Which of the crystals that contain bismuth reaches the wanted minimum direct gap

This section describes a search among 13 crystals that contain bismuth for a minimum direct gap of 1.7 eV, within a tolerance of 0.1 eV. Each candidate was calculated in turn with PBEsol as implemented in GPAW 26.7.0. Below, the candidates are listed together with their mean nearest-neighbour distance from earlier calculations.

| candidate | structure | mean nearest-neighbour distance (Å) |
|---|---|---|
| K3BiO3 | P2_13 | 2.330 |
| TaNbBi2O8 | Pm | 2.040 |
| Ba2TaBiSe6 | Fm-3m | 2.796 |
| LiBiS2 | Amm2 | 2.583 |
| CsBiTe2 | R-3m | 3.298 |
| AgBiSCl2 | Cmcm | 2.624 |
| NbVBi2O8 | I-4m2 | 1.876 |
| BiPO4 | Cmcm | 1.695 |
| TaBiO4 | Cmmm | 2.041 |
| KBiF4 | R-3m | 2.372 |
| AlBiO4 | P3_221 | 1.813 |
| SrCuBiS3 | Cmcm | 2.536 |
| TaBiO4 | P-4m2 | 2.132 |

For crystals that contain bismuth, earlier results indicate that the minimum direct gap is mostly smaller where the mean nearest-neighbour distance is larger. The choice of candidates follows this trend.

For the first candidate, BiPO4, the calculation yields a minimum direct gap of 4.0 eV. Too high a value calls for a larger mean nearest-neighbour distance. The next candidate is SrCuBiS3, at 2.536 Å, and it gives 1.6 eV. This crystal is the one we were looking for, and the search ends here.